A search among crystals that contain strontium for a chosen effective hole mass

The question was which of 12 crystals that contain strontium had an effective hole mass of 0.31 mₑ, within 0.04 mₑ. The effective hole mass was calculated for one candidate at a time with GLLB-SC in GPAW 26.7.0. Prior to these calculations, r2SCAN had been used to relax the crystal structures.

For each candidate, the minimum direct gap from earlier calculations is collected in the table below.

```
candidate   structure  minimum direct gap (eV)
SrCaTe2        P4/mmm                      3.3
SrAs2C           R-3m                      1.5
BaSrCd4As4      P-3m1                      0.7
SrCaHf2O6       I-42m                      7.3
SrSbH             R3m                      2.2
SrS         rock salt                      5.4
SrMgSe2        P4/mmm                      2.9
SrCa2Te3        P-3m1                      4.1
SrCa2As2        P-3m1                      3.3
SrCa2N2         P-3m1                      4.0
SrI2         fluorite                      5.6
BaSrZnP2       Cmc2_1                      1.7
```

The choice was guided by earlier results for crystals that contain strontium, in which a larger minimum direct gap mostly went with a larger effective hole mass.

The first candidate was SrCa2N2, whose effective hole mass came out as 1.89 mₑ.

This was too high, so a crystal with a smaller minimum direct gap was tried next: SrAs2C, with a minimum direct gap of 1.5 eV. It gave 0.31 mₑ.

This crystal therefore matched the target of 0.31 mₑ, and the search was complete after two runs.